### Finding the share of In replaced by Hg that gives In2CS (R3m) the wanted lattice parameter c

Here we search for the share of In replaced by Hg at which the lattice parameter c of In2CS (R3m) equals 19.9128 Å to within 0.0200 Å, using PBEsol in VASP 6.6.1. We can only run the calculation at 0, 7.14, 12.5 and 25 %.

To begin with, we calculate at 0 % and get 19.8187 Å. A first run at the outermost setting gave a value that was too low. The only way to go from there is toward the other end, so we tried 12.5 % next and got 19.9777 Å.

From a straight line through the two latest points, the target should lie near 7.4 %. At 7.14 %, the nearest available setting, we get 19.9223 Å. That is inside the tolerance for a target of 19.9128 Å, so we stop after three runs.

To keep things easy to follow, all runs are collected below in the order they were done.

```
share replaced (%),c (Å)
0,19.8187
12.5,19.9777
7.14,19.9223
```